Among 13 crystals of space group C2/c, a crystal with a mean nearest-neighbour distance of 2.063 Å ± 0.030 Å is sought. Candidates are calculated one by one with MACE-MPA-0 in MACE.

The following table gives the mean atomic mass, known beforehand, for every candidate.

\begin{tabular}{lr}
\hline
candidate & mean atomic mass (u) \\
\hline
TaNbAg2O6 & 58.56 \\
Ga2Ge2O7 & 36.06 \\
YScSi2O7 & 27.46 \\
Cu2GeO2 & 46.34 \\
Ga2Si2O7 & 27.96 \\
K2GeO3 & 33.14 \\
VZnF5 & 30.19 \\
PdSb2 & 116.65 \\
Sc2GeO5 & 30.32 \\
SrC2 & 37.21 \\
LaNbSe4 & 91.28 \\
ZrTa2C3 & 81.53 \\
CaNiSi2O6 & 25.09 \\
\hline
\end{tabular}

Trend for crystals of space group C2/c from earlier results: higher mean atomic mass, mostly larger mean nearest-neighbour distance. The search follows this trend.

The search begins with VZnF5, for which the calculated mean nearest-neighbour distance is 1.963 Å. The value is below the target. The next candidate, SrC2, has a higher mean atomic mass (37.21 u) and gives 1.758 Å. The rule fails for SrC2, whose result is further from the target. The mean atomic mass is not all that counts. Since the result falls short of the target, the search turns to ZrTa2C3, whose mean atomic mass is higher, at 81.53 u. Its result is 2.239 Å. Linear estimate from the last two points: target at a mean atomic mass of about 65.31 u. Closest remaining candidate: TaNbAg2O6, at 58.56 u. Result: 2.072 Å. This meets the target within the tolerance, and the search among the crystals ends here.